### Search for a target formation energy among crystals of three elements

This search aims to identify, among 9 crystals of three elements, one whose formation energy equals -1.139 eV/atom within 0.060 eV/atom. The formation energy of each candidate is computed individually with SevenNet-l3i5 in SevenNet 0.13.0.

The mean nearest-neighbour distance of each candidate is known from earlier calculations and is listed below.

\begin{tabular}{lr}
\hline
candidate & mean nearest-neighbour distance (Å) \\
\hline
ZnSnO2 (P3m1) & 2.08 \\
LaYAl6 (P-6m2) & 2.87 \\
SnSiO4 (Pmn2\_1) & 1.88 \\
Ti2PtRh (P4/mmm) & 2.73 \\
Al3BiO6 (Cm) & 1.87 \\
LaZn2Al2 (P-3m1) & 2.65 \\
Zr3Hf3O2 (P321) & 2.26 \\
YInN2 (R-3m) & 2.39 \\
VMoN2 (P4/mmm) & 2.11 \\
\hline
\end{tabular}

Among crystals of three elements, earlier results indicate that a larger mean nearest-neighbour distance mostly goes with a higher formation energy. The search uses this as a guide.

The first candidate is LaZn2Al2, with a calculated formation energy of -0.184 eV/atom.

This is above the target, so a crystal with a smaller mean nearest-neighbour distance is taken next. The choice is VMoN2, whose mean nearest-neighbour distance is 2.11 Å, and it gives -0.531 eV/atom.

Because the result lies above the target, the choice falls on a crystal with a smaller mean nearest-neighbour distance, namely Al3BiO6 (1.87 Å). The calculated value is -2.371 eV/atom.

A linear estimate through the last two points indicates a mean nearest-neighbour distance of about 2.03 Å for the target. The remaining candidate nearest to this is ZnSnO2, at 2.08 Å, which gives -1.154 eV/atom.

The result matches the target of -1.139 eV/atom within the tolerance, so this crystal is the one sought, found after four runs.